# Search over the strain along [1-100] under uniaxial stress for a specified mean nearest-neighbour distance in SiC (R3m)

At what strain along [1-100] under uniaxial stress does the mean nearest-neighbour distance of SiC (R3m) reach 1.889 Å, to within 0.001 Å? This is answered with a series of PET-OMAD-S calculations in UPET 0.3.1. The workflow supports runs at the following settings only: -1.6, -0.8, 0, +0.8 and +1.6 %.

Starting at 0 % gives a value of 1.886 Å. At this point the result is too low. It is known that stretching a crystal usually moves its atoms apart, so the search moves to +1.6 %, obtaining 1.891 Å. A linear estimate from the last two results puts the target at roughly +0.96 %, so the next run is at +0.8 %. It gives 1.889 Å. The result is close enough to 1.889 Å, and the search stops here after three runs.